# Tuning the volume per atom of Cu4GeSnTe6 (Cm) by strain along [010] under uniaxial stress

This entry seeks the strain along [010] under uniaxial stress at which Cu4GeSnTe6 (Cm) has a volume per atom of 27.163 Å³. A deviation of 0.010 Å³ is accepted. The runs use PBEsol in VASP. Only the settings -1, -0.5, 0, +0.5 and +1 % are available for runs.

At +1 % the result is 27.222 Å³. It is known that stretching a crystal usually gives it more volume. The value reached so far is too high. The next run therefore uses 0 %. Its result is 27.116 Å³.

A straight line through the two latest points reaches the target at roughly +0.44 %. The setting +0.5 % comes closest. The run there gives 27.168 Å³. The result matches the target of 27.163 Å³ within the tolerance. The search stops after three runs.